The target is a mean nearest-neighbour distance of 2.5342 Å for Mo4Te2Se5S (P3m1), within 0.0008 Å. To find the biaxial strain in the (0001) plane that gives it, runs with PBE+D3(BJ) in GPAW were made. Calculations can only be run at -0.8, 0, +0.8 and +1.6 %.

A first run at 0 % results in 2.5394 Å.
It is known that stretching a crystal usually moves its atoms apart. As the current value is too high, the next setting is -0.8 %, and it gives 2.5343 Å.
The target of 2.5342 Å is met within the tolerance, and no further runs are needed.